Finding the biaxial strain in the (100) plane that sets the density of Na4TeO5 (P-1)

At which biaxial strain in the (100) plane does the density of Na4TeO5 (P-1) reach 4.14 g/cm³, within 0.02 g/cm³? PET-OMat-S+D3(BJ) calculations in UPET 0.3.1 are used to find out. Runs are available only at -3.6, -2.4, -1.2 and 0 %.

A first calculation at 0 % yields 4.09 g/cm³. Because stretching a crystal usually lowers its density, a value that is too low calls for a move toward −2.4 %. That run gives 4.25 g/cm³. From the last two runs, a straight line places the target at roughly −0.7 %, so the nearest available setting, −1.2 %, is run next and gives 4.17 g/cm³. The search ends without a match. Results for −1.2 % and 0 %, adjacent settings, lie on either side of 4.14 g/cm³, both outside the tolerance. The nearest is −1.2 % at 4.17 g/cm³. Interpolating linearly gives about −0.7 %.

The runs described above are summarized below in chronological order.

```
strain (%),density (g/cm³)
0,4.09
-2.4,4.25
-1.2,4.17
```